### Finding a match for a specified substitution energy among point defects in crystals that contain silicon

The goal was to identify which of 10 point defects in crystals that contain silicon has a substitution energy of 1.34 eV to within 0.06 eV. For this purpose, the substitution energy was calculated with SevenNet-0 in SevenNet, one candidate after another. Values of the change in volume per atom for all candidates are available from earlier calculations and are listed below.

```
candidate   crystal structure                                                               defect  change in volume (%)
SrSiO3       cubic perovskite                                            S-doped, cell of 40 atoms                  7.58
ZrTi3Si4                   Pm  Sc-doped, −2.4% biaxial strain in the (100) plane, cell of 32 atoms                 -0.03
SrGaSiH                  P3m1                                           Sn-doped, cell of 36 atoms                  1.69
SiGe4Sn5                  R3m                                           Ga-doped, cell of 30 atoms                 -1.84
PdPt3Si3Ge                 Pm                                           Sb-doped, cell of 32 atoms                  2.08
ZnSiP2                    R3m                                           Ge-doped, cell of 28 atoms                 -2.04
Si                       Cmcm                                           Cl-doped, cell of 60 atoms                 -0.13
SiGe5                    Imm2    In-doped, +1% biaxial strain in the (001) plane, cell of 30 atoms                  1.21
Si3Ge2                   R-3m                                           Sb-doped, cell of 30 atoms                  1.50
SiC                      Imm2                                           In-doped, cell of 30 atoms                  3.17
```

Earlier results for point defects in crystals that contain silicon link a larger change in volume per atom to a higher substitution energy in most cases, and this tendency served as a guide in choosing among them. The initial calculation, for Ga-doped SiGe4Sn5, gives -0.14 eV. This is below the target, so we turned to a crystal with a larger change in volume per atom, namely Sb-doped Si3Ge2 (1.50 %), which gives 0.46 eV. The value falls short of the target, and we therefore selected In-doped SiC, whose change in volume per atom of 3.17 % is larger. Its calculation gives 1.36 eV. Its value matches the target of 1.34 eV within the tolerance, so this is the crystal that was sought.